# Which of the crystals of four elements reaches a given volume per atom

The runs below search 14 crystals of four elements for one whose volume per atom is 33.39 Å³, allowing 0.40 Å³ either way. Each run covers one candidate and uses r2SCAN in VASP.

Each candidate's mean atomic mass was available from the start and is listed below.

| candidate | structure | mean atomic mass (u) |
|---|---|---|
| TiVW2O8 | Cm | 49.54 |
| Y4Zn2CuIr | R-3m | 92.77 |
| LuYNi2Sb2 | P-4m2 | 104.13 |
| TiTaSiGe | Pmmm | 82.38 |
| BaAl2PbO6 | P4/mmm | 49.45 |
| Si2GeSnO8 | Cmmm | 31.29 |
| Na2Bi2SO3 | Imm2 | 68.00 |
| YSc2Al2N5 | C2/m | 30.28 |
| AlNiCuAg | F-43m | 64.27 |
| Ga2CdSnO6 | P-6m2 | 46.66 |
| YNbSi2O8 | I-4m2 | 30.50 |
| Zr3Ti3C2N4 | Pmm2 | 41.44 |
| Ca2LaRuO6 | C2/m | 41.61 |
| MgIn4CdTe8 | F-43m | 115.49 |

The choice of candidates is guided by earlier results for crystals of four elements. In these, a higher mean atomic mass has mostly come with a larger volume per atom.

The search begins with YSc2Al2N5, which gives 10.91 Å³. That is below the target. The next candidate therefore has a higher mean atomic mass: MgIn4CdTe8, at 115.49 u, which gives 33.30 Å³. The search stops here, since this crystal is the one that was looked for.